# A screen of crystals of four elements for a chosen density

Among 12 crystals of four elements, we look for a density of 5.507 g/cm³, allowing a tolerance of 0.100 g/cm³. The density is computed with LDA in CP2K, one candidate at a time.

As a guide, the known values of the mean atomic mass are listed below for each candidate.

| candidate | mean atomic mass (u) |
|---|---|
| Zn4Te2SeS (P-42m) | 78.5 |
| Ga3BSb3N (Cm) | 74.9 |
| Na2Mg2CS (P4mm) | 23.1 |
| AlCuBr2Cl2 (Cm) | 53.5 |
| CuSbPCl (P3m1) | 62.9 |
| Ga6InSb5P2 (R3m) | 86.0 |
| In2CuBiSe2 (I-4m2) | 110.0 |
| Cr2PIBr2 (Pmm2) | 70.3 |
| RbAg2SbTe4 (I-42m) | 116.7 |
| CoNiPI (P3m1) | 68.9 |
| Ca6AsP2I3 (C2/m) | 63.2 |
| Al2Ga3SbAs4 (R3m) | 68.5 |

Among crystals of four elements, a higher mean atomic mass has mostly gone together with a higher density in earlier results, and the choice of candidates is guided by this.

The first candidate is In2CuBiSe2, with a density of 6.626 g/cm³. This is too high, so a crystal with a lower mean atomic mass comes next: Zn4Te2SeS, whose mean atomic mass is 78.5 u. It gives 5.513 g/cm³. This value agrees with the target of 5.507 g/cm³ within the tolerance, so this crystal is the one looked for.